The volume per atom of Si2GeSn3O12 (P2) should come to 13.184 Å³, within 0.100 Å³. I searched for the pressure that does this, using PBE in the unnamed plane-wave code. The calculations can only be done at 0, 2.5, 5 and 10 GPa, so those are the values to pick from.

I began with a run at 2.5 GPa. It came out at 13.905 Å³. The value so far is too high. We know that pressure lowers the volume per atom. So I tried 5 GPa next. It gives 13.125 Å³. This lies within the tolerance of the target. The search took two runs. Interpolating between runs, exactly 13.184 Å³ would be reached at about 4.81 GPa.